The question was which of these 9 films that contain selenium has an ionisation energy of 5.612 eV, give or take 0.050 eV. I ran the candidates one by one with PBEsol in VASP 6.6.1. Earlier calculations give the mean nearest-neighbour distance for each candidate:

| candidate | crystal structure | film | mean nearest-neighbour distance (Å) |
|---|---|---|---|
| NaSbTeSe(11-20) | R3m | 8.4 Å | 2.734 |
| MgCd2Te2Se(11-20) | P3m1 | 6.7 Å | 2.662 |
| Ag2Se(100) | P2_12_12_1 | 4.5 Å | 2.524 |
| SrMgSe2(110) | P4/mmm | 11.8 Å | 2.791 |
| AlAgSe2(110) | I-42d | 6.3 Å | 2.406 |
| CdHgSeS(11-20) | R3m | 6.4 Å | 2.517 |
| CsRbSe(100) | P4/nmm | 8.6 Å | 3.444 |
| Ga2SeS(110) | Pmn2_1 | 10.4 Å | 2.332 |
| GaCuSe2(110) | I-42d | 4.0 Å | 2.339 |

The choice follows a trend seen for films that contain selenium: where the mean nearest-neighbour distance is larger, the ionisation energy is mostly lower. Ga2SeS(110) came first, with a result of 5.690 eV. Too high. Next was AlAgSe2(110), with a larger mean nearest-neighbour distance of 2.406 Å. The result was 5.843 eV. The result for AlAgSe2(110) moved away from the target, against the rule of thumb. So mean nearest-neighbour distance isn't all that counts. I carried on with the search. Being above the target, this result points to a crystal with a larger mean nearest-neighbour distance. CdHgSeS(11-20), whose mean nearest-neighbour distance is 2.517 Å, gives 5.573 eV. This one fits, so I stopped here.